The question is which of 14 chlorine-doped crystals that contain selenium reaches a change in volume per atom of -0.36 %, within 0.05 %. We answer it by calculating one candidate after the other with PBE+D3(BJ) in VASP 6.6.1.

Earlier calculations give the following values of distance to the site's neighbours for the candidates.

| candidate | crystal structure | defect | mean distance to neighbours (Å) |
|---|---|---|---|
| TaMoTe2Se2 | Cm | Cl-doped, cell of 24 atoms | 2.52 |
| TaSe2 | P6_3/mmc | Cl-doped, cell of 24 atoms | 2.59 |
| TiSeS | P3m1 | Cl-doped, cell of 27 atoms | 2.53 |
| GaIn3Se2S2 | P3m1 | Cl-doped, cell of 32 atoms | 2.62 |
| Mo4TeSe5S2 | P3m1 | Cl-doped, cell of 36 atoms | 2.50 |
| MoTeSe | P-6m2 | Cl-doped, cell of 24 atoms | 2.50 |
| WMoSe2S2 | P3m1 | Cl-doped, cell of 24 atoms | 2.51 |
| BiSbTe2Se | R3m | Cl-doped, cell of 30 atoms | 2.98 |
| Ga2In2Se3S | P3m1 | Cl-doped, cell of 32 atoms | 2.64 |
| NbInTe2Se2 | P2/m | Cl-doped, cell of 24 atoms | 2.79 |
| ZrSe2 | CdI2 type | Cl-doped, +0.75% biaxial strain in the (0001) plane, cell of 27 atoms | 2.72 |
| HfTeSe | P3m1 | Cl-doped, cell of 27 atoms | 2.68 |
| Ga2In2TeSe3 | P3m1 | Cl-doped, cell of 32 atoms | 2.72 |
| W3Se2S4 | P3m1 | Cl-doped, cell of 36 atoms | 2.53 |

For chlorine-doped crystals that contain selenium, earlier results suggest that distance to the site's neighbours and change in volume per atom mostly rise together. A candidate with a larger distance to the site's neighbours is therefore likely to have a larger change in volume per atom, and we choose accordingly.

We begin with Cl-doped ZrSe2, for which the calculation gives 0.18 %.

Too high, then, and so the next candidate should have a smaller distance to the site's neighbours. We take Cl-doped TaSe2 (2.59 Å) and find -0.36 %.

This value is within the tolerance, so this crystal is the one we wanted.